Finding the biaxial strain in the (0001) plane at which LiYPCl (R3m) reaches a target minimum direct gap

To locate the biaxial strain in the (0001) plane at which LiYPCl (R3m) attains a minimum direct gap of 2.36 eV within 0.01 eV, we performed AM05 calculations in VASP at several settings. The geometries entering the calculations had been obtained earlier by relaxation with PBE+D3(BJ). Runs are available at 0, +0.75, +1.5 and +2.25 % and at no other setting.

At 0 %, the starting point of the search, the result is 2.26 eV. The extreme setting used in the first run produced a value that was too low, which leaves only one side of the range open. The run with +0.75 % follows and gives 2.31 eV.

A straight line through the last two runs reaches the target at about +1.50 %. The nearest available setting is +1.5 %, and there the calculation gives 2.36 eV. The target of 2.36 eV is thus met within the tolerance, which concludes the search.